For Al3B2AsN6 (P3m1), the question was at which pressure its lattice parameter a would equal 2.9036 Å, within 0.0020 Å. It was answered with rev-vdW-DF2 calculations run in VASP. Only 0, 1.5, 3 and 6 GPa were available as settings for the runs.

The starting point was 6 GPa, where the value came out as 2.8899 Å.
The last value was too low. The next setting, 3 GPa, was taken from the side indicated by the fact that pressure usually shortens the lattice parameters, and the run gave 2.9047 Å.
This met the target within the tolerance. In all, two runs were made.
By interpolation between the runs, the value would be exactly 2.9036 Å at about 3.22 GPa.